Finding the right pressure for the minimum direct gap of ZnSnSeS (P-6m2)

Our aim was to tune the pressure until the minimum direct gap of ZnSnSeS (P-6m2) came within 0.1 eV of 1.2 eV. All runs were done in VASP with rev-vdW-DF2. The runs were limited to 0, 1, 2 and 4 GPa, so no other settings were available to us.

We started at 2 GPa and got 0.8 eV. The result is too low. With only one point the direction is unclear, so we checked 0 GPa as well: 1.5 eV. A straight line through the last two runs reaches the target at about 0.9 GPa. The nearest setting we can use is 1 GPa, and it gives 1.1 eV. This meets the target: at 1 GPa, the value is 1.1 eV, which is close enough to 1.2 eV. We needed three runs in total.